Finding a match for a specified shear modulus among crystals that contain caesium

To find a crystal among 10 crystals that contain caesium whose shear modulus equals 8.9 GPa within 1.0 GPa, we calculated the shear modulus candidate by candidate using SevenNet-l3i5 in SevenNet 0.13.0.

The following table gives, for each candidate, the volume per atom known from earlier calculations.

| candidate | structure | volume per atom (Å³) |
|---|---|---|
| CsTeSeO6 | Imma | 14.902 |
| Cs2AlGaS4 | C2 | 32.922 |
| Cs4KF5 | C2/m | 26.961 |
| Cs2TaNbO6 | Pmm2 | 18.844 |
| CsKSn2Br6 | P4/mmm | 40.337 |
| CsNbO3 | P4mm | 18.948 |
| Cs2RbCl3 | I4/mmm | 42.513 |
| CsAlSiO4 | Pnc2 | 17.128 |
| CsRbGa6 | Cm | 26.467 |
| Cs4NbGaBr12 | R-3m | 40.070 |

Earlier results for crystals that contain caesium link a larger volume per atom to a lower shear modulus in most cases, and this tendency served as a guide in choosing among them.

The initial calculation, for CsKSn2Br6, gives 7.5 GPa.

This is below the target, so we turned to a crystal with a smaller volume per atom, namely Cs4NbGaBr12 (40.070 Å³), which gives 3.1 GPa.

The result for Cs4NbGaBr12 did not follow the expected trend and moved away from the target, a reminder that the volume per atom is not all that matters. The search went on from there. As the value lies below the target, the search continued with Cs2AlGaS4, which has a smaller volume per atom of 32.922 Å³ and gives 5.7 GPa.

A straight line through the last two results puts the target at a volume per atom of about 24.124 Å³. Of those left, CsRbGa6 comes nearest (26.467 Å³), and it gives 9.5 GPa.

This crystal is therefore the one sought, and the search ended after four runs.